**Target density among crystals of two elements**

Among 10 crystals of two elements, the workflow seeks one with a density within 0.30 g/cm³ of 7.57 g/cm³, calculating the density with PBE in VASP 6.6.1 for one candidate at a time. The mean atomic mass is available for all candidates beforehand:

```
candidate,structure,mean atomic mass (u)
NiPd,NiAs type,83
MnCo3,C2/m,58
MgAl,Pmma,26
MgCd3,R-3m,90
CdHg,R-3m,156
CrB,Cmcm,31
TlBi2,P6/mmm,207
Li3Au,Fm-3m,54
FeMo,CsCl type,76
Al5Mo,R-3c,38
```

Within crystals of two elements, candidates with a higher mean atomic mass have mostly shown a higher density in earlier results, which directs the selection. Run 1: Al5Mo, giving 4.12 g/cm³. Too low. A candidate with a higher mean atomic mass is next, MgCd3 (90 u), which gives 6.65 g/cm³. Since the value is too low, the next candidate is CdHg, whose mean atomic mass is higher (156 u). Result: 10.45 g/cm³. The search ended without a match. Based on the results so far and the search rule, the wanted crystal should have a mean atomic mass between 90 u and 156 u, but no untried candidate falls in that range. The closest result was that of MgCd3, at 6.65 g/cm³.